## Pressure as a control on the minimum direct gap of KLiSn4Cl10 (I422)

This search targets a minimum direct gap of 3.218 eV, within 0.010 eV, for KLiSn4Cl10 (I422). The variable is the pressure, and r2SCAN calculations in VASP supply each value. Runs are available at 0, 1.5, 3 and 4.5 GPa and at no other settings.

A first run at 4.5 GPa returns 3.070 eV.

Because the opening run already sits at the end of the range and falls short of the target, the search can only continue in one direction. The next run uses 1.5 GPa and yields 3.215 eV. With this result inside the tolerance, the search concludes.